This section describes a search for the biaxial strain in the (001) plane that brings the band gap of V2O5 (P2_1/m) to 1.588 eV, within 0.010 eV. All runs use rVV10 in the unnamed plane-wave code. The set of admissible settings is restricted to -2.4, -1.2, 0, +1.2 and +2.4 %.

An initial calculation at 0 % yields 1.445 eV. The result lies below the target. To establish which way the value moves, a further run is made at +1.2 %. It yields 1.376 eV. From the last two points, a linear estimate puts the target at roughly -2.5 %. Using -2.4 %, the nearest available setting, the calculation gives 1.587 eV. This is sufficiently close to 1.588 eV, and the search concludes at this point.